## Matching a target Debye temperature within a set of crystals that contain tungsten

Using PET-MAD-S 1.6 in UPET 0.3.1, we went through 14 crystals that contain tungsten one candidate at a time, looking for one with a Debye temperature of 574.9 K, within 10.0 K. The mean atomic mass is already known for every candidate and is listed below.

| candidate | structure | mean atomic mass (u) |
|---|---|---|
| Ta2W2Mo | Fmm2 | 165.1 |
| Ti4TaW3C4 | Cm | 81.0 |
| V2W2Si5Ge3 | Pm | 69.0 |
| Zr3WO8 | P1 | 48.8 |
| LaWB4 | Cmmm | 61.0 |
| WMoC | P3m1 | 97.3 |
| TaWSi4 | C2/m | 79.5 |
| PtRu2W | Amm2 | 145.3 |
| RuWGe2 | Heusler | 107.5 |
| WC | rock salt | 97.9 |
| W2MoSi6 | C222 | 70.2 |
| W4MoN5 | Cm | 90.1 |
| Ti3W2Si3 | P6_3/mcm | 74.4 |
| RuWC | R3m | 99.0 |

For crystals that contain tungsten, earlier results indicate that the Debye temperature is mostly lower where the mean atomic mass is higher. We rely on this when choosing candidates.

1. Calculating LaWB4 first, we find a Debye temperature of 614.6 K.
2. To bring the result down, we pick a crystal with a higher mean atomic mass, namely Ti3W2Si3 (74.4 u), and obtain 475.8 K.
3. The last two results, joined by a straight line, suggest a mean atomic mass of about 64.8 u. Among the remaining crystals, V2W2Si5Ge3 with 69.0 u is closest. Its result is 572.8 K.

The result falls within the tolerance, so this is the crystal the search was after.